Among 11 films that contain selenium, the aim is an electron affinity of 4.1 eV (tolerance 0.1 eV). Candidates are calculated one by one using LDA in Quantum ESPRESSO. Prior relaxation of the structures used PBE. Below, each candidate is given with its band gap from prior calculations.

```json
[
  {"candidate": "Li4SeS(11-20)", "crystal structure": "R-3m", "film": "4.2 Å", "band gap (eV)": 3.1},
  {"candidate": "PbSe(110)", "crystal structure": "rock salt", "film": "13.2 Å", "band gap (eV)": 0.9},
  {"candidate": "Mg2SeS(11-20)", "crystal structure": "R3m", "film": "8.3 Å", "band gap (eV)": 2.7},
  {"candidate": "Cd2SeS(11-20)", "crystal structure": "R3m", "film": "8.6 Å", "band gap (eV)": 1.3},
  {"candidate": "CdSe(110)", "crystal structure": "–", "film": "13 Å, Se at the surface", "band gap (eV)": 0.9},
  {"candidate": "Cd2TeSe(110)", "crystal structure": "–", "film": "9 Å, Te at the surface", "band gap (eV)": 1.0},
  {"candidate": "Zr5Se2O8(001)", "crystal structure": "–", "film": "14 Å, Se at the surface", "band gap (eV)": 1.6},
  {"candidate": "Zn2SeS(11-20)", "crystal structure": "P3m1", "film": "7.9 Å", "band gap (eV)": 2.2},
  {"candidate": "Hg2SeS(11-20)", "crystal structure": "P3m1", "film": "8.7 Å", "band gap (eV)": 0.8},
  {"candidate": "Zn3Te2Se(10-10)", "crystal structure": "–", "film": "11 Å, Se at the surface", "band gap (eV)": 1.2},
  {"candidate": "Cd3TeSe2(110)", "crystal structure": "–", "film": "13 Å, Te at the surface", "band gap (eV)": 0.7}
]
```

For films that contain selenium, a smaller electron affinity has mostly been found together with a larger band gap, and the selection relies on this.

We start with CdSe(110), which gives 5.0 eV. The result exceeds the target. We turn to Zr5Se2O8(001), whose band gap is larger at 1.6 eV, and obtain 4.8 eV. Since the value lies above the target, we choose Zn2SeS(11-20), a crystal with a larger band gap (2.2 eV). It returns 4.1 eV. With the target of 4.1 eV met, this crystal is the one sought, found after three runs.